At which biaxial strain in the (10-10) plane does the in-plane stress of AlIn4P5 (R3m) reach 2.91 GPa, within 0.30 GPa? Calculations with PET-OMat-S in UPET answer this. Calculations are available only at -2.4, -1.2, +1.2 and +2.4 %.

The first run, at +1.2 %, gives 1.46 GPa. So far the result is too low, and more stretching needs more tensile stress. The search therefore continues with +2.4 %, giving 2.84 GPa. This is within the tolerance, so the search ends after two runs.